Goal: find the biaxial strain in the (0001) plane at which HfTaSe4 (P-3m1) has a density of 7.93 g/cm³, within 0.01 g/cm³. We use rev-vdW-DF2 calculations in VASP 6.6.1. Values are available at 0, +0.5, +1 and +1.5 %. Other settings have no entries.

We start at 0 %. This gives 8.05 g/cm³. Because stretching a crystal usually lowers its density, a value that is too high calls for a move to +0.5 %. The run with +0.5 % gives 7.99 g/cm³. A straight line through the last two runs reaches the target at about +1.00 %. The nearest available setting is +1 %. It gives 7.93 g/cm³. That is within the tolerance. In total the search took three runs.

Below is the full list of runs, in the order they were made.

\begin{tabular}{lr}
\hline
strain (\%) & density (g/cm³) \\
\hline
0 & 8.05 \\
0.5 & 7.99 \\
1 & 7.93 \\
\hline
\end{tabular}